Problem: determine the biaxial strain in the (0001) plane that gives ZnNiSn2 (P-3m1) a density of 7.72 g/cm³ ± 0.02 g/cm³. Method: PBE, as run in the unnamed plane-wave code. For this question, the available settings are -3, -2, -1 and 0 % only.

Starting at 0 %, the calculation gives 7.60 g/cm³. Result so far: too low. Physical basis for the next step: stretching a crystal usually lowers its density. Next setting: -1 %, giving 7.71 g/cm³. This is within the tolerance, so the search ends.